Among 11 films with (110) faces that contain oxygen, one is sought whose ionisation energy is 8.78 eV, within 0.20 eV. Each candidate is calculated in turn, using r2SCAN in VASP 6.6.1.

For each candidate, the band gap is already known from earlier calculations. The following table gives these values.

| candidate | crystal structure | film | band gap (eV) |
|---|---|---|---|
| Nb2O5(110) | C2/m | 3.7 Å | 3.0 |
| PbO2(110) | rutile | 7.1 Å | 0.7 |
| K2O(110) | antifluorite | 11.2 Å | 1.4 |
| BSbO4(110) | I4_1/amd | 4.4 Å | 2.0 |
| SnSiO4(110) | C222_1 | 15.3 Å | 3.3 |
| SiGeO4(110) | I4_1md | 8.6 Å | 3.8 |
| NaNO2(110) | Imm2 | 6.1 Å | 3.1 |
| Ag4WO4(110) | I4/mmm | 9.9 Å | 1.1 |
| HfSiO4(110) | I4_1/amd | 4.6 Å | 4.6 |
| BiVO4(110) | I4_1/amd | 10.3 Å | 2.8 |
| TaAlO4(110) | I4_1md | 4.6 Å | 4.4 |

Earlier work on films with (110) faces that contain oxygen gives a rule. A larger band gap mostly means a higher ionisation energy. The search follows this rule.

1. The first candidate is Ag4WO4(110). Its ionisation energy comes out as 4.91 eV.
2. The result is too low. The next candidate is SiGeO4(110), with a larger band gap of 3.8 eV. It gives 8.89 eV.

This crystal fits. Two runs were made in all.